We searched for the share of In replaced by Bi at which the volume per atom of GaIn3O6 (R3) equals 14.9 Å³ to within 0.1 Å³. All runs used SevenNet-0 as implemented in SevenNet 0.13.0. No setting other than 0, 33.3, 66.7 and 100 % is accessible to the calculations.

We started at 0 % and obtained 12.4 Å³. Starting at the limit of the range, the first run gave too low a value. The remaining settings all lie on one side of it. Of these, 33.3 % comes next. Its run gives 13.1 Å³. A further step in the same direction, to 66.7 %, gave 13.8 Å³. The last change moved toward the target but fell short. A run further on, at 100 %, gave 14.9 Å³. This meets the tolerance. In total, the search required four runs.

The table below lists all runs described above in the order in which they were performed.

```json
[
  {"share replaced (%)": 0, "volume per atom (Å³)": 12.4},
  {"share replaced (%)": 33.3, "volume per atom (Å³)": 13.1},
  {"share replaced (%)": 66.7, "volume per atom (Å³)": 13.8},
  {"share replaced (%)": 100, "volume per atom (Å³)": 14.9}
]
```